**Tuning the formation energy of ZnCd5Te3Se3 (Cm) by share of Cd replaced by Hg**

This section finds, by r2SCAN calculations in VASP 6.6.1, the share of Cd replaced by Hg at which the formation energy of ZnCd5Te3Se3 (Cm) comes within 0.0200 eV/atom of -0.2758 eV/atom. Calculations are available only at 0, 20, 60, 80 and 100 %.

An initial calculation at 20 % gives -0.5605 eV/atom.
The result lies below the target. To find out which way the value moves, a run at 0 % is made, giving -0.6414 eV/atom.
Since the result moved away from the target, the search turns to the other side, 60 %, giving -0.4181 eV/atom.
A straight line through the last two runs reaches the target at about 98 %. The nearest available setting is 100 %, which gives -0.2669 eV/atom.
This is within the tolerance of the target, and the search ends.